Setting the biaxial strain in the (001) plane to reach a chosen density in HfTi2O5 (Cm)

The task is to set the biaxial strain in the (001) plane so that the density of HfTi2O5 (Cm) is 6.25 g/cm³, give or take 0.02 g/cm³. We use PBEsol calculations in the unnamed code. The runs are limited to -2.4, -1.2, 0, +1.2 and +2.4 %.

The first result, at 0 %, is 6.36 g/cm³.

The result was too high, so the setting had to change. From physics, stretching a crystal usually lowers its density. This points to +2.4 %, which gave 6.18 g/cm³.

The last two runs give a linear estimate of about +1.5 %. The nearest available setting is +1.2 %. It gives 6.26 g/cm³.

This result is within the tolerance. The search took three runs in total.